### Finding the strain along the line at right angles to a shortest lattice vector under uniaxial stress that gives NbSbC2 (single layer) a chosen effective hole mass

At which strain along the line at right angles to a shortest lattice vector under uniaxial stress does the effective hole mass of NbSbC2 (single layer) reach 0.736 mₑ, to within 0.002 mₑ? Calculations with GLLB-SC in GPAW 26.7.0 answer this. Relaxation of the structures was done first, with PBEsol. The available settings are -2.4, -1.2, 0, +1.2 and +2.4 %, and no others.

The search begins at 0 %, which gives 0.732 mₑ. Too low. The direction is not yet known, so a second run is made at -2.4 %. It gives 0.653 mₑ. The step took the value further off. On the other side, at +1.2 %, the result is 0.741 mₑ. No available setting reaches 0.736 mₑ within the tolerance. The target sits between the neighbouring settings 0 % and +1.2 %, and a straight line between their results meets it at about +0.5 %. The nearer of the two is 0 %, which gives 0.732 mₑ.